Selection by effective hole mass within a set of crystals that contain aluminium

We look for a crystal among 11 crystals that contain aluminium whose effective hole mass is 0.338 mₑ, to within 0.040 mₑ. Each candidate is calculated in turn, using PBE in VASP 6.6.1.

The band gap of each candidate is known from earlier calculations. The values are listed below.

```
candidate,structure,band gap (eV)
AlB5N6,P31m,5.155
LaY2Al3O9,P-3m1,3.026
AlIn3As2P2,Pmm2,0.369
La2AlBiO6,P-6m2,2.355
YScAlN3,P2_1,2.211
AlB5P5N,P31m,0.484
AlGaCu2Te4,I-4,0.524
AlGa2In3P6,P3m1,0.469
Lu4AlGa3O12,R3,3.246
AlCuSe2,I-42d,0.863
Al2GaInN4,P-4m2,1.622
```

Earlier results indicate a rule for crystals that contain aluminium. Those with a larger band gap mostly show a larger effective hole mass. The search relies on this rule.

The search begins with Lu4AlGa3O12, which gives an effective hole mass of 1.855 mₑ. Too high, so we move to a smaller band gap. The candidate is AlIn3As2P2, at 0.369 eV. The calculation yields 0.083 mₑ. The target is estimated at a band gap of about 0.783 eV by a straight line through the last two points, and AlCuSe2, with 0.863 eV, is the closest remaining choice. It gives 0.336 mₑ. This crystal meets the requirement. The search ends after three runs.